We sought the pressure at which the shortest interatomic distance of Al (fcc) reaches 2.801 Å, within 0.008 Å, using r2SCAN calculations in the unnamed plane-wave code. Runs are available at 0, 2.1, 4.5, 15 and 22.5 GPa and at no other settings.

At 22.5 GPa, the calculated value is 2.669 Å. The value obtained so far is too low. Since pressure usually brings the atoms closer together, the next run was made at 4.5 GPa, which gives 2.782 Å. A straight line through the last two runs reaches the target at about 1.5 GPa. The nearest available setting is 2.1 GPa, which gives 2.803 Å. This meets the target within the tolerance, and the search is therefore complete.